For Y3AlCdS7 (P6_3), runs with PBEsol in VASP search for the biaxial strain in the (0001) plane that brings the minimum direct gap to 2.10 eV, within 0.01 eV. Runs are possible only at -0.75, 0, +0.75 and +1.5 %.

First run: 0 %, giving 2.14 eV. Since the value is too high and a single run cannot tell the direction, +0.75 % is tried next, giving 2.18 eV.

Drawing a straight line through the last two points puts the target near −0.75 %, so −0.75 % comes next and gives 2.09 eV. This falls within the tolerance, so the search for 2.10 eV ends with three runs.

The table gives every run in order of execution.

| strain (%) | minimum direct gap (eV) |
|---|---|
| 0 | 2.14 |
| 0.75 | 2.18 |
| −0.75 | 2.09 |